Using PBEsol in VASP, we look for the strain along [0001] under uniaxial stress at which Ge4SnTe4Se (R3m) has a mean nearest-neighbour distance of 2.833 Å, give or take 0.001 Å. The available settings are -0.75, 0, +0.75 and +1.5 %. Calculations at any other setting cannot be requested.

The search begins with a run at 0 %, which gives 2.837 Å.
This is above the target, and one run does not show which way to go, so a second run is made at +0.75 %. It gives 2.834 Å.
The result is within the tolerance, which ends the search.